The aim of this numerical experiment is to find the pressure at which the volume per atom of YZn (CsCl type) reaches 20.4 Å³, within 0.1 Å³, using LDA calculations in CP2K 2026.2. Within the present set of calculations, the setting can take only the values 0, 0.5, 1 and 2 GPa, and values in between are not accessible.

The first run, at 0 GPa, gives 21.0 Å³. As the current result is too high and pressure lowers the volume per atom, the search continues on the side this indicates, with 1 GPa. That run gives 20.7 Å³.

The linear estimate from the last two runs places the target at roughly 2.00 GPa, so the next run is made at 2 GPa, the nearest setting available. It gives 20.4 Å³. The result therefore agrees with the target of 20.4 Å³ within the tolerance, and no further runs are needed.